Goal: one of 10 films with (11-20) faces that contain bismuth with a surface energy of 0.650 J/m², within 0.030 J/m². Candidates are calculated singly with r2SCAN in VASP. Earlier calculations provide the mean nearest-neighbour distance for all candidates, as follows.

| candidate | crystal structure | film | mean nearest-neighbour distance (Å) |
|---|---|---|---|
| NaBiF4(11-20) | R-3m | 8.0 Å | 2.2351 |
| CuAuSnBi(11-20) | P3m1 | 6.5 Å | 2.6752 |
| Ni2BiAs(11-20) | P-6m2 | 3.8 Å | 2.3632 |
| KBiS2(11-20) | R-3m | 4.2 Å | 2.6773 |
| Al3GaBiAs3(11-20) | R3m | 6.2 Å | 2.4806 |
| Al3BiSbAs(11-20) | P3m1 | 8.6 Å | 2.5666 |
| SrBi2O6(11-20) | P-31m | 11.2 Å | 2.1194 |
| Mg3Bi2(11-20) | P-3m1 | 4.7 Å | 2.8940 |
| InNi3Bi(11-20) | P-6m2 | 6.4 Å | 2.5238 |
| InBiTe2(11-20) | R-3m | 9.0 Å | 3.0150 |

The choice follows what earlier results show for films with (11-20) faces that contain bismuth, namely that the surface energy tends to fall as the mean nearest-neighbour distance rises.

First I calculate InBiTe2(11-20) and get 0.275 J/m². Since this falls short, the next candidate should have a smaller mean nearest-neighbour distance. I choose CuAuSnBi(11-20), at 2.6752 Å, and get 0.650 J/m². The result lies within the tolerance, so this crystal is the one sought.